Among 11 crystals that contain aluminium, a crystal with a minimum direct gap of 4.23 eV, within 0.20 eV, was sought. Candidates were calculated one after another with r2SCAN in the unnamed plane-wave code. The volume per atom of each candidate was already known from earlier calculations and is listed below.

\begin{tabular}{lrr}
\hline
candidate & structure & volume per atom (Å³) \\
\hline
Cs2AlCuBr6 & Fm-3m & 29.4 \\
Al4As2PN & R3m & 18.9 \\
Sc5AlN6 & P-3m1 & 10.9 \\
Al2In4AsP5 & Pmm2 & 24.3 \\
AlGaO3 & Cm & 9.9 \\
AlGaIn2Sb4 & Cm & 32.0 \\
ScAl2InCd2O8 & Pm & 12.0 \\
AlGaAs2N4 & P3m1 & 14.7 \\
AlGaIn2N4 & R3m & 13.2 \\
LuSc2AlO6 & P-6m2 & 11.9 \\
AlIn2SbP2 & P3m1 & 26.9 \\
\hline
\end{tabular}

In selecting candidates, I relied on the trend found earlier for crystals that contain aluminium: those with a larger volume per atom mostly showed a smaller minimum direct gap.

The calculation for AlGaIn2N4, the first candidate, gave 0.86 eV. As the result lay below the target, AlGaO3 was taken next for its smaller volume per atom of 9.9 Å³, and it gave 4.18 eV. This crystal met the target within the tolerance, which concluded the search after two runs.